Task: find the strain along [010] under uniaxial stress at which the volume per atom of ZrSe3 (P2_1/m) reaches 24.072 Å³, within 0.020 Å³. Calculations use r2SCAN+D3(BJ) in VASP. The run grid is fixed at -1, 0, +1 and +2 %. Points between these settings cannot be run.

Run 1 at 0 % gives 23.951 Å³. The last result was too low. The next step follows because stretching a crystal usually gives it more volume. It is +1 %, which gives 24.077 Å³. This is within the tolerance. The search ends after two runs. For reference, interpolation puts exactly 24.072 Å³ at about +0.96 %.